Question: at which thickness of a film with (110) faces does the band gap of RbBr (CsCl type) reach 4.924 eV, within 0.006 eV? Calculations with HSE06@PBE in GPAW are used to answer it. Before these calculations, all structures were relaxed using LDA. Runs are available only at 5.6, 11.2, 16.8 and 22.4 Å.

The first run, at 5.6 Å, gives 4.872 eV.

The first run used the setting at one end of the range, and its value came out too low. Only settings on one side remain, so 11.2 Å is next. It gives 4.927 eV. Since this is within tolerance, the search ends after two runs.